# A target band gap among crystals that contain germanium

Let's search 12 crystals that contain germanium for one whose band gap comes to 1.822 eV, within 0.100 eV, calculating one candidate at a time with HSE06 in the unnamed code. Before any of these calculations, the crystal structures had been relaxed with PBE, which is another method. For every candidate, we already know the mean atomic mass, listed here:

```
candidate	mean atomic mass (u)
Ti3GeO8 (P2/m)	28.69
GeSnC6 (P-42m)	32.93
Ge5SnN8 (Pm)	42.42
GeSn5C4 (I-4)	71.42
Zn3GeO4 (R3m)	41.60
ZnGeSb2 (R3m)	95.38
Ge3Sn3N8 (Cc)	49.01
ZrHfGe2O8 (C222)	45.25
Mg2ZnGeO4 (Amm2)	31.33
Si3Ge2SnN8 (Cm)	32.88
Ge3Sn3N8 (P-6)	49.01
GeSn (wurtzite)	95.67
```

Because earlier results for crystals that contain germanium show a higher mean atomic mass mostly paired with a smaller band gap, the mean atomic mass guides which candidate to try.

1. Our first calculation is for Ge5SnN8, which comes to 2.715 eV.
2. That is too high, so a crystal with a higher mean atomic mass comes next: Ge3Sn3N8 (P-6), with a mean atomic mass of 49.01 u. It gives 1.802 eV.

Here we have it: this crystal is the one we wanted.